We want the biaxial strain in the (0001) plane at which the minimum optical phonon frequency of GeS (R3m) comes to 138.1 cm⁻¹, give or take 3.0 cm⁻¹. Calculations with rev-vdW-DF2 in Quantum ESPRESSO 7.5 should tell us. The choice is restricted to the settings we can actually run, which are -3, -2, -1 and 0 %.

At -1 %, the first result is 131.0 cm⁻¹.

Too low so far. One run is not enough to know which way to go, so a second one at -2 % follows, giving 146.1 cm⁻¹.

Neither -2 % nor -1 % gets within the tolerance, although the target of 138.1 cm⁻¹ lies between their results. The closer of the two is -1 % (131.0 cm⁻¹). Drawing a straight line between them, the target would be reached at roughly -1.5 %.